Finding the pressure that gives Al2B2SbN3 (P3m1) a desired lattice parameter c

The question addressed here is at which pressure the lattice parameter c of Al2B2SbN3 (P3m1) reaches 10.1442 Å, within 0.0100 Å, and it is answered by PET-OMAD-S calculations in UPET. Calculations are available only at 0, 5, 10, 15 and 20 GPa, so the answer can be given only in terms of these settings.

At 0 GPa, the initial run produces 10.3131 Å.

The value obtained so far is too high, and since pressure usually shortens the lattice parameters, the next run was placed at 5 GPa, which gave 10.2493 Å.

A linear estimate from the two latest runs gives about 13.2 GPa for the target, and the nearest available setting, 15 GPa, produces 10.1475 Å.

No further calculation is required, as this result already lies within the tolerance.

The runs described above are collected in the table below, in the order in which they were carried out.

| pressure (GPa) | c (Å) |
|---|---|
| 0 | 10.3131 |
| 5 | 10.2493 |
| 15 | 10.1475 |